## Choice of share of Ag replaced by In for a target lattice parameter b in Ag2O3 (Fdd2)

Problem: at which share of Ag replaced by In does the lattice parameter b of Ag2O3 (Fdd2) reach 12.942 Å, within 0.005 Å? Calculations with r2SCAN in the unnamed plane-wave code answer this. The set of settings for which results can be obtained is limited to 0, 8.33, 12.5 and 25 %.

A first calculation at 25 % returns 13.320 Å. The first run used a setting at one end of the range, and its value was too high. Only settings on one side remain, so the next run uses 12.5 %. It gives 12.952 Å.

The step was in the right direction but too small. At 8.33 %, further along, the value is 12.939 Å. The deviation from the target 12.942 Å is within the tolerance. The search ends here. The interpolated setting for exactly 12.942 Å is about 9.29 %.